Sought: the strain along [11-20] under uniaxial stress that brings the volume per atom of Pb6SeS5 (P-3m1) to 27.86 Å³, within 0.01 Å³. Each run uses CHGNet 0.3.0 in the chgnet package. The choice is limited to 0, +1, +2 and +3 %, since calculations are possible at these settings and at no others.

At 0 %, the first calculation gives 27.64 Å³.

It is known that stretching a crystal usually gives it more volume. Because the current value is too low, the next run used +1 % and obtained 27.71 Å³.

Drawing a straight line through the last two results puts the target near +3.1 %. The run at +3 %, the nearest setting, gives 27.86 Å³.

This is within the tolerance. The search is complete after three runs.